Among 9 crystals that contain cadmium, the workflow searches for one with a bulk modulus of 164.92 GPa within 5.00 GPa. The bulk modulus is obtained from PBEsol calculations in Quantum ESPRESSO 7.5, one candidate at a time.

The table below lists the formation energy of each candidate, taken from earlier calculations.

\begin{tabular}{lrr}
\hline
candidate & structure & formation energy (eV/atom) \\
\hline
Cd6Te5S & P31m & -0.40 \\
Zn3CdSeS3 & Pm & -0.72 \\
CdTiO3 & R-3 & -2.36 \\
Cd2TeS & P3m1 & -0.45 \\
Cd2HgS3 & P3m1 & -0.48 \\
Cd3SnSe4 & P4/mmm & -0.47 \\
ZnCd3TeSe3 & P3m1 & -0.52 \\
CdO & wurtzite & -1.01 \\
MgCdGe2O6 & R3 & -1.87 \\
\hline
\end{tabular}

For crystals that contain cadmium, earlier results indicate that the bulk modulus is mostly lower where the formation energy is higher. The search uses this to decide which candidate to try.

1. The search begins with Zn3CdSeS3, which gives 70.69 GPa.
2. To bring the value up, the next candidate should have a lower formation energy. The choice is MgCdGe2O6, at −1.87 eV/atom, which gives 166.17 GPa.

With this result inside the tolerance, the crystal is identified, and the workflow stops after two runs.